### Matching a target ionisation energy within a set of films that contain arsenic

Among 16 films that contain arsenic, the goal is an ionisation energy of 8.842 eV, within 0.030 eV. Candidates are calculated individually with HSE06@PBE using GPAW 26.7.0. The atomic positions and cell shapes were taken from a prior LDA relaxation. The table below lists the band gap of each candidate, as known from earlier calculations.

```
candidate             crystal structure                     film  band gap (eV)
AlIn2As2P(010)                       Cm                    6.2 Å          1.071
GaAlAs2(010)                         Cm                    7.9 Å          2.213
Ga3AsP2(100)                      I-4m2                    5.8 Å          0.796
Al2AsP(11-20)                      P3m1                    7.8 Å          2.486
B3SbAs2(100)                       Imm2                    6.9 Å          1.175
LiAsO3(11-20)                       R-3                    9.6 Å          4.781
Al3AsP2(100)                       Imm2                    7.8 Å          2.052
Ga2InAs3(100)                      Imm2                    6.1 Å          0.799
GaIn2AsP2(010)                     Imm2                   12.2 Å          1.687
Al2Ga2In2As5P(11-20)                  –    8 Å, P at the surface          1.737
AlGa4As5(010)                        Cm                    4.0 Å          2.303
GaAl3As4(010)                        Cm                    9.9 Å          2.104
Al2In2As3P(010)                      Cm                    4.1 Å          2.443
B6AsP2N3(10-10)                    P31m                   13.0 Å          0.679
Si6AsN5O3(110)                        –  14 Å, As at the surface          1.540
AlGaInAs3(11-20)                   P3m1                    8.1 Å          1.688
```

Among films that contain arsenic, the earlier results show a trend: a larger band gap mostly comes with a higher ionisation energy. This tells us where to look.

I started with Al2In2As3P(010), whose ionisation energy comes out as 5.848 eV. Too low, so the next choice is LiAsO3(11-20), whose band gap is larger at 4.781 eV. The result is 8.824 eV. So this is the one, and the search ends after two runs.